# A crystal with a wanted electron affinity among films with (010) faces that contain oxygen

Suppose an electron affinity of 4.42 eV is required, within 0.10 eV. Which of 9 films with (010) faces that contain oxygen provides it? We calculate candidates one at a time, using GPAW 26.7.0 with PBE0@PBE. The crystal structures used here had previously been relaxed with r2SCAN. For each candidate, the band gap from earlier calculations is listed here.

| candidate | crystal structure | film | band gap (eV) |
|---|---|---|---|
| Li5AlO4(010) | Pmmn | 12.8 Å | 5.386 |
| In2O3(010) | Pbcn | 5.5 Å | 2.711 |
| Ta2O5(010) | Cmmm | 13.0 Å | 3.504 |
| NaNO2(010) | Imm2 | 10.8 Å | 4.716 |
| KClO3(010) | P2_1/m | 5.6 Å | 7.682 |
| Al2SiGeO7(010) | Cm | 11.8 Å | 5.590 |
| Nb2O5(010) | Pmmn | 19.3 Å | 3.887 |
| LaTaO4(010) | P2/c | 11.3 Å | 6.742 |
| Y2O3(010) | Pccn | 12.1 Å | 4.510 |

Here we rely on earlier results for films with (010) faces that contain oxygen, in which a larger band gap mostly goes together with a smaller electron affinity.

The first candidate is LaTaO4(010), whose electron affinity comes out as 1.54 eV. To bring the value up, the next candidate has a smaller band gap: Nb2O5(010) (3.887 eV). It returns 3.51 eV. Too low, then. Next is In2O3(010), whose band gap of 2.711 eV is smaller, and it yields 5.24 eV. A straight line through the last two results puts the target at a band gap of about 3.268 eV. Of the remaining candidates, Ta2O5(010) (3.504 eV) comes nearest and gives 3.71 eV. In this exercise the search finds no crystal. The results so far, read with the guiding rule, narrow the band gap of the wanted crystal to the range from 2.711 eV to 3.504 eV. No untried candidate has a value in that range. The best result, 3.71 eV, belongs to Ta2O5(010).